The question was which of 11 crystals that contain zinc had a volume per atom of 11.9 Å³, within 0.7 Å³. It was answered by PBEsol calculations in GPAW 26.7.0, one candidate after another. The mean atomic mass was available for all candidates before the search and is shown in the following table.

```
candidate,mean atomic mass (u)
CdZnS2 (P-4m2),60.5
Zn2BeSeS2 (Imm2),47.1
ZnCdAsBr (R3m),83.2
MgZnCd4Te4Se2 (P3m1),100.6
ZnIn2SnP4 (I-42m),67.2
ZnCu2PbS4 (I-42m),66.0
Hf4ZnAlGa5Ag (P-1),105.2
Zn3Te2S (I4/mmm),80.6
Mg3ZnO4 (Cmmm),25.3
Zn2SiO4 (I-42d),31.8
ZnSnP2 (I-42d),61.5
```

In earlier results for crystals that contain zinc, those with a higher mean atomic mass mostly also had a larger volume per atom, and this trend guided the search.

First, MgZnCd4Te4Se2 was calculated, giving 30.5 Å³.

The result was above the target, and the next candidate was chosen with a lower mean atomic mass. This was Mg3ZnO4 (25.3 u), which gave 9.5 Å³.

A straight line through the last two results put the target at a mean atomic mass of about 33.9 u. Of the crystals left, Zn2SiO4 came nearest (31.8 u), and it gave 11.4 Å³.

This crystal satisfied the target within the tolerance, and no further candidates were checked.